This section looks for the biaxial strain in the (001) plane that brings the band gap of Zr3HfO8 (P-4m2) to 4.23 eV within 0.01 eV. Each run is a PBEsol calculation in Quantum ESPRESSO. The settings we are able to run are -2.4, -1.6, -0.8 and 0 %, and no others.

The first run, at -0.8 %, gives 4.16 eV. We are below the target and do not yet know which way to go, so we also run at -1.6 %. That gives 4.19 eV.

Fitting a straight line to the last two points gives about -2.67 %. The closest setting we can use is -2.4 %, with a result of 4.23 eV. That is close enough to 4.23 eV, and the search ends after three runs.